**Targeting a specified band gap in W2TeSe3 (P3m1) through control of biaxial strain in the (0001) plane**

The aim is to find the biaxial strain in the (0001) plane at which the band gap of W2TeSe3 (P3m1) reaches 1.435 eV, within 0.020 eV. This is determined by a series of HSE06 calculations in PySCF. Structural relaxation was carried out beforehand with a different method, r2SCAN+rVV10. Within this study, a crystal can be evaluated at -3, -1.5, 0, +1.5 and +3 % only.

At +1.5 %, the initial calculation yields 1.019 eV. As the result falls short of the target and its dependence on the setting is not yet known, a second point is taken at 0 %, which gives 1.324 eV. The last step moved in the right direction but not far enough. The next run is therefore made further on, at −3 %, and gives 1.441 eV. With this result inside the tolerance, the search is complete after three runs. Exactly 1.435 eV would, by interpolation between the runs, correspond to a setting of about −2.85 %.